The volume per atom of Ge2SnSe3 (P-3m1) should come to 24.80 Å³, within 0.03 Å³. I searched for the biaxial strain in the (0001) plane that does this, using PBE in CP2K. We can only run it at -0.5, 0, +0.5 and +1 %.

The starting point was 0 %, which gave 24.58 Å³. So far the value is too low. Since stretching a crystal usually gives it more volume, the next setting should be +0.5 %. It gives 24.72 Å³. A straight line through the last two runs reaches the target at about +0.79 %. The nearest available setting is +1 %. It gave 24.87 Å³. The search ends without a match. The target of 24.80 Å³ lies between the results for +0.5 % and +1 %, which are neighbouring settings. Both miss the tolerance. +1 % comes closest, with 24.87 Å³. A line between the two points gives about +0.77 %.